Which of 12 crystals that contain cadmium has an elastic constant C12 of 67.6 GPa, within 4.0 GPa? We calculate the elastic constant C12 with CHGNet 0.3.0 in the chgnet package, one candidate at a time. Previous calculations supply the mean nearest-neighbour distance for all candidates, which the table shows.

```
candidate    structure  mean nearest-neighbour distance (Å)
Mg3Cd       Cu3Au type                                3.147
HgCdSe2          P-4m2                                2.693
Mg2Cd3Se5        I-4m2                                2.645
CdS        zinc blende                                2.572
CdAg           WC type                                2.977
Mg2Cd3Te5        I-4m2                                2.837
MgCd2O3           P3m1                                2.111
HfCd2      cubic Laves                                2.981
CdCuO2          P4/mmm                                2.271
La2CdNiO6          R-3                                2.034
CdTe       zinc blende                                2.873
BaCd2Sb2         P-3m1                                3.078
```

Earlier results on crystals that contain cadmium point to a trend: where the mean nearest-neighbour distance is larger, the elastic constant C12 is mostly lower. This trend guides the choice.

1. For HgCdSe2, our first candidate, the elastic constant C12 is 35.2 GPa.
2. The result falls short, so we pick CdCuO2, whose mean nearest-neighbour distance is smaller at 2.271 Å. We obtain 120.0 GPa.
3. A straight line through the last two results puts the target at a mean nearest-neighbour distance of about 2.532 Å. Of the candidates left, CdS comes nearest (2.572 Å), and it gives 39.9 GPa.

The three runs do not produce a match. We expect the wanted crystal to have a mean nearest-neighbour distance between 2.271 Å and 2.572 Å, based on the results so far and the guiding rule, yet no untried candidate falls between these values. The closest result remains 39.9 GPa, for CdS.